# Finding the share of Mg replaced by Cd that gives Mg2Si (antifluorite) the required extinction coefficient at 589 nm

To find the share of Mg replaced by Cd that gives Mg2Si (antifluorite) an extinction coefficient at 589 nm of 0.46 (within 0.20), we ran a series of MS-PBEl calculations in VASP 6.6.1. Only the settings 0, 12.5, 62.5 and 100 % can be used here, so any value in between has to be judged from these runs.

Run 1 is at 0 % and yields 0.04. We began at the edge of the range of settings, and the value fell short. The search can only continue on the remaining side, and the next candidate is 12.5 %, giving 0.54. That result is close enough to the target, and the search ends.